For InSb (I-4m2), the aim is to locate the biaxial strain in the (001) plane at which the density equals 7.235 g/cm³ within 0.010 g/cm³. The runs below were done with r2SCAN in GPAW 26.7.0. For this question the available runs cover -0.8, 0, +0.8 and +1.6 % only.

At 0 %, the starting point, the calculation yields 7.149 g/cm³. Given that stretching a crystal usually lowers its density, a result that is too low calls for a move toward -0.8 %. The run there gives 7.233 g/cm³. The value is close enough to the target of 7.235 g/cm³, which ends the search after two runs.